## Biaxial strain in the (111) plane as a handle on the volume per atom of ZnO (zinc blende)

Let's find, for ZnO (zinc blende), the biaxial strain in the (111) plane at which the volume per atom is 11.56 Å³, allowing 0.02 Å³ either way. The calculations are done with Tersoff in LAMMPS 22 Jul 2025. Before guessing, remember that the setting can only be -2, -1, 0, +1 and +2 %, because those are the runs we are able to do.

At 0 %, the first calculation comes out at 11.79 Å³.

With the value too high, and given that stretching a crystal usually gives it more volume, the next setting to try is −2 %. It gives 11.55 Å³. That is within the tolerance, so we stop.